The question is which biaxial strain in the (100) plane brings the volume per atom of YNbO4 (P2_1/c) to 12.920 Å³, within 0.010 Å³. Each run uses PBEsol in VASP 6.6.1. Only the settings -1.5, -1, -0.5 and 0 % are available for runs.

The search starts at 0 % and gets 12.951 Å³.
The value so far is too high. Since stretching a crystal usually gives it more volume, the next run uses −0.5 %, which gives 12.877 Å³.
No available setting hits 12.920 Å³. The results for the neighbours −0.5 % and 0 % bracket it without either falling within tolerance. The best is 0 % at 12.951 Å³. Linear interpolation estimates about −0.21 %.